### Tuning the strain normal to the plane of GaCuO2 (R3m) by biaxial strain in the (0001) plane

At which biaxial strain in the (0001) plane does the strain normal to the plane of GaCuO2 (R3m) reach 1.720 %, within 0.400 %? We answer this with calculations using PBEsol in VASP. For this question, the set of allowed settings is fixed: -3, -1.5, +1.5 and +3 %.

At -3 %, the first run gives 4.019 %.

At this point the result is too high. It is known that a crystal that is stretched in a plane usually gets thinner across it. Applying this, the next setting is -1.5 %, and the run gives 1.942 %.

No further runs are needed, because this value is within the tolerance. In total, the search took two runs.